## Search among crystals that contain sodium for a given density

The aim was to find which of 9 crystals that contain sodium had a density of 3.258 g/cm³, within 0.100 g/cm³. The density was calculated with PET-OMAD-S in UPET, one candidate at a time. For all candidates, the mean atomic mass had been known in advance:

| candidate | mean atomic mass (u) |
|---|---|
| CsNa2 (P6_3/mmc) | 59.63 |
| Rb2NaRhF6 (Fm-3m) | 41.08 |
| NaLiZn3Te4 (P-43m) | 81.83 |
| Rb2NaTi2AgO6 (C2) | 41.13 |
| NaTeH6O6F (R3) | 18.11 |
| KNa3O2 (Pn-3m) | 23.34 |
| NaYSe2 (R-3m) | 67.46 |
| Na4Au2TeC (Amm2) | 78.19 |
| K3NaMg4Sb4 (I4mm) | 60.38 |

Among crystals that contain sodium, a higher mean atomic mass had mostly gone with a higher density in earlier results, and the candidates were chosen accordingly. The first candidate, Rb2NaTi2AgO6, gave a density of 4.551 g/cm³. The result exceeded the target, and NaTeH6O6F, whose mean atomic mass was 18.11 u, was chosen for its lower mean atomic mass. It gave 3.188 g/cm³. This crystal was the one sought, and no further candidates were examined.